**Search among crystals with the half-Heusler structure that contain antimony for a given density**

The aim is to find which of 11 crystals with the half-Heusler structure that contain antimony has a density of 9.5 g/cm³, within 0.1 g/cm³. The density is calculated for one candidate at a time with PET-MAD-S 1.6 in UPET. The mean atomic mass is already known for every candidate and is listed below.

```
candidate  mean atomic mass (u)
TiCoSb                    76.19
LiZnSb                    64.69
LiMgSb                    51.00
MgCuSb                    69.87
LiAuSb                   108.56
MgAuSb                   114.35
YNiSb                     89.79
MgAgSb                    84.64
ZnNiSb                    81.94
VFeSb                     76.18
YPtSb                    135.25
```

In earlier results for crystals with the half-Heusler structure that contain antimony, the mean atomic mass and the density mostly rise together: a higher mean atomic mass comes with a higher density. This is used to select candidates. The first candidate is MgAgSb, with a density of 6.1 g/cm³. Below target. Next is MgAuSb, chosen for its higher mean atomic mass (114.35 u), with the result 8.4 g/cm³. On a linear estimate, the target corresponds to a mean atomic mass of about 128.56 u. Among the candidates not yet tried, YPtSb is closest with 135.25 u. Its result is 9.5 g/cm³. The result matches the target of 9.5 g/cm³ within the tolerance, so this crystal is the one sought.